Target band gap: candidates from crystals that contain silicon

Which of these 11 crystals that contain silicon comes to a band gap of 1.38 eV within 0.20 eV? Candidates are taken one at a time, with r2SCAN+D3(BJ) calculations in VASP 6.6.1. The geometries used here come from an earlier relaxation with PBE.

Each candidate's mean atomic mass is already on hand and is given in the table below.

| candidate | structure | mean atomic mass (u) |
|---|---|---|
| SiC | P6_3mc | 20 |
| Si3Sn2C5 | Cm | 38 |
| ZnAg2SiSe4 | P1 | 78 |
| SrAg2Si2 | I4/mmm | 72 |
| SnSiO4 | I-4 | 35 |
| SiGeO4 | P2_1 | 27 |
| SiO2 | P6_222 | 20 |
| Si3Pb2C5 | Cm | 56 |
| MgSiO3 | C2/m | 20 |
| BaAl4Si3 | P4/mmm | 41 |
| Si2C3 | I-4m2 | 18 |

As a guide: in earlier results for crystals that contain silicon, a higher mean atomic mass usually came with a smaller band gap.

The calculation for SrAg2Si2, the first candidate, gives 0.00 eV. As the result is below the target, the next candidate should have a lower mean atomic mass. Si3Pb2C5, at 56 u, comes out at 1.10 eV. Since that is too low, BaAl4Si3 is run next for its lower mean atomic mass (41 u). It gives 0.00 eV. The rule of thumb fails for BaAl4Si3, whose result is further off than before. So more than mean atomic mass is at work here. Carrying on. Since that is too low, SiGeO4 is run next for its lower mean atomic mass (27 u). It gives 4.61 eV. The last two results, joined by a straight line, point to a mean atomic mass of about 37 u. Running Si3Sn2C5 (38 u), the nearest remaining, gives 1.38 eV. That is the one. Five runs in all.